# Solution: picking one of the crystals of two elements with a set maximum zone-centre phonon frequency without LO shift

The task is to find, among 10 crystals of two elements, one with a maximum zone-centre phonon frequency without LO shift of 335.2 cm⁻¹ within 7.0 cm⁻¹. Each candidate is calculated in turn with MACE-MPA-0 in MACE. For all candidates, the mean atomic mass is given below:

```
candidate	mean atomic mass (u)
NaO (P4_2/mmc)	19
GaPt7 (Fm-3m)	179
CoRu (NiAs type)	80
TlCd3 (R-3m)	135
TaC (P6_3/mmc)	96
NiCu3 (I4/mmm)	62
NiCu4 (C2/m)	63
Fe3Pt (Cu3Au type)	91
AgW4 (I4/mmm)	169
CuIr (Cmmm)	128
```

Guide for the choice: in earlier results for crystals of two elements, the maximum zone-centre phonon frequency without LO shift is mostly lower where the mean atomic mass is higher.

First comes GaPt7. Its maximum zone-centre phonon frequency without LO shift is 192.9 cm⁻¹.

That is too low, so a crystal with a lower mean atomic mass comes next: CuIr, with a mean atomic mass of 128 u. It gives 210.5 cm⁻¹.

The result lies below the target, so CoRu, whose mean atomic mass is lower at 80 u, is tried. It gives 213.8 cm⁻¹.

Too low. Next is NiCu3, chosen for its lower mean atomic mass of 62 u, and it gives 243.9 cm⁻¹.

To bring the value up, NaO is taken next, since its mean atomic mass is lower (19 u). The result is 334.1 cm⁻¹.

That matches the target of 335.2 cm⁻¹, and the search stops after five runs.